### Strain along [001] under uniaxial stress as a route to a target transverse strain in MnIrSb (half-Heusler)

This search looks for the strain along [001] under uniaxial stress at which the transverse strain of MnIrSb (half-Heusler) equals 0.94 %, to within 0.09 %. All runs are done with PBEsol in VASP. Only -2.4, -1.2, +1.2 and +2.4 % are possible as settings for the runs.

The search starts at +2.4 %. The result is -0.91 %.

So far the result is too low. It is known that a crystal that is stretched in one direction usually shrinks across it. This points to -1.2 % as the next setting, which gives 0.47 %.

Drawing a straight line through the last two results puts the target near -2.4 %. The next run is at -2.4 %, the nearest setting available, and gives 0.94 %.

That meets the target within the tolerance, so the search finishes with three runs.